The density of VAg3O4 (C2/c) as a function of biaxial strain in the (001) plane, with a search for a target value

Here I determine, with r2SCAN calculations in VASP, the biaxial strain in the (001) plane at which VAg3O4 (C2/c) has a density of 6.12 g/cm³ within 0.01 g/cm³. I could only run the calculations at 0, +1, +2 and +3 %.

At 0 %, the first result is 6.30 g/cm³. So far the result is too high, and stretching a crystal usually lowers its density. I therefore tried +1 % next and got 6.24 g/cm³. Drawing a straight line through the last two results, I expect the target at about +3.0 %. At +3 %, the nearest setting, I get 6.12 g/cm³. This falls within the tolerance, so I ended the search.